Here the search runs over crystals, not settings: 11 films with (110) faces, each calculated in turn with HSE06 in VASP, until one has an electron affinity of 1.3 eV within 0.1 eV. The crystal structures were relaxed beforehand with another method, PBEsol.

From earlier calculations we already know the band gap for each candidate:

<table>
<tr><th>candidate</th><th>crystal structure</th><th>film</th><th>band gap (eV)</th></tr>
<tr><td>GeS2(110)</td><td>I-42d</td><td>9.8 Å</td><td>3.09</td></tr>
<tr><td>ZnCdTe2(110)</td><td>I-42d</td><td>8.9 Å</td><td>2.48</td></tr>
<tr><td>Ga2SbP(110)</td><td>–</td><td>9 Å, P at the surface</td><td>1.08</td></tr>
<tr><td>NaHO(110)</td><td>P2_1/m</td><td>9.4 Å</td><td>4.26</td></tr>
<tr><td>GaCuTe2(110)</td><td>I-42d</td><td>4.2 Å</td><td>2.04</td></tr>
<tr><td>CdTe(110)</td><td>zinc blende</td><td>9.3 Å</td><td>2.27</td></tr>
<tr><td>PbS(110)</td><td>rock salt</td><td>14.6 Å</td><td>0.44</td></tr>
<tr><td>BP(110)</td><td>zinc blende</td><td>12.8 Å</td><td>1.20</td></tr>
<tr><td>HgTe(110)</td><td>zinc blende</td><td>9.2 Å</td><td>1.25</td></tr>
<tr><td>CsI(110)</td><td>CsCl type</td><td>9.6 Å</td><td>4.31</td></tr>
<tr><td>BeTe(110)</td><td>zinc blende</td><td>11.9 Å</td><td>2.38</td></tr>
</table>

Earlier results for films with (110) faces show that those with a larger band gap mostly have a smaller electron affinity. We use this to guide the choice.

We start with GeS2(110). Its electron affinity comes out as 4.3 eV. Since the value is too high, the next candidate has a larger band gap: CsI(110) with 4.31 eV, giving 1.3 eV. So this is the crystal we wanted, found after two runs.